**Worked example: choosing from films that contain nitrogen by electron affinity**

We are given 11 films that contain nitrogen and wish to find one whose electron affinity lies within 0.10 eV of 4.47 eV. The electron affinity is computed for a single candidate at a time, with optB86b-vdW in VASP 6.6.1. All geometries were taken from earlier relaxations with PBEsol.

We begin with the band gap of each candidate, known from previous calculations and set out below.

| candidate | crystal structure | film | band gap (eV) |
|---|---|---|---|
| GaAgBrN(11-20) | R3m | 10.0 Å | 0.71 |
| Al6AsP4N(100) | – | 8 Å, N at the surface | 1.33 |
| Ga3InN4(010) | Cm | 8.2 Å | 1.12 |
| AlGa2N3(11-20) | P3m1 | 9.5 Å | 1.86 |
| Zn7Al7P5S7N2(11-20) | – | 13 Å, N at the surface | 1.73 |
| GaInAsN(11-20) | P3m1 | 7.5 Å | 0.55 |
| ScInN2(001) | I4_1/amd | 9.1 Å | 0.21 |
| NaN3(100) | C2/m | 8.9 Å | 4.03 |
| Ga2AsN(11-20) | P3m1 | 7.1 Å | 0.59 |
| BaCSNCl(010) | P2_1/m | 6.9 Å | 3.65 |
| GaN(110) | zinc blende | 11.1 Å | 1.55 |

We are guided by earlier results for films that contain nitrogen: within this group, a larger band gap mostly goes with a smaller electron affinity.

Starting with GaAgBrN(11-20), the calculation gives 5.65 eV. The result is above the target. The next candidate should have a larger band gap, and AlGa2N3(11-20), at 1.86 eV, gives 4.04 eV. A linear estimate from the last two results points to a band gap of roughly 1.55 eV. Among those not yet tried, GaN(110) lies nearest with 1.55 eV, and we obtain 4.42 eV. This is the crystal that meets the target of 4.47 eV, and we stop after three runs.